At which strain along [0001] under uniaxial stress does the volume per atom of NaNbSeS (P-6m2) come to 17.82 Å³, within 0.01 Å³? This is answered with calculations in GPAW, using LDA. We can run calculations at the following settings only: -2.25, -1.5, -0.75 and 0 %.

At 0 %, the first run gives 18.06 Å³. At this point the value is too high. The relevant fact is that stretching a crystal usually gives it more volume. This points to -1.5 % as the next setting. The run gives 17.90 Å³. The last two runs define a straight line. That line meets the target at about -2.25 %. The next run is at the nearest available setting, -2.25 %, and gives 17.82 Å³. The result lies within the tolerance. The search took three runs in total.